The biaxial strain in the (111) plane at which Sn (diamond) reaches a set density

The target is a density of 5.61 g/cm³ for Sn (diamond), with a tolerance of 0.02 g/cm³. The setting varied is the biaxial strain in the (111) plane. Each run uses PBEsol in the unnamed code. Calculations are available only at -1.2, 0, +1.2 and +2.4 %.

The search starts at 0 %. The result is 5.64 g/cm³. A result that is too high calls for a change of setting. The change is chosen because stretching a crystal usually lowers its density. +1.2 % is taken next. It yields 5.55 g/cm³. Settings 0 % and +1.2 % are neighbours. One result lies above 5.61 g/cm³, the other below it. Both are outside the tolerance. The closer result belongs to 0 % and is 5.64 g/cm³. A linear estimate places the target at about +0.4 %.